At which strain along [100] under uniaxial stress does the band gap of Ba2ZrTiO6 (Amm2) come to 2.787 eV? The answer is found by calculations with PBE in Quantum ESPRESSO. A deviation of up to 0.004 eV is accepted. Runs are possible only at the following settings: -1, -0.5, 0, +0.5 and +1 %.

Run one uses 0 %. It yields 2.810 eV. The first value exceeds the target. To find the direction, a second run is made at +1 %. Its result is 2.769 eV. Fitting a straight line to the last two runs gives an estimate of +0.56 %. The run is made at +0.5 %, the nearest available setting. The result is 2.789 eV. This meets the tolerance. The workflow ends the search.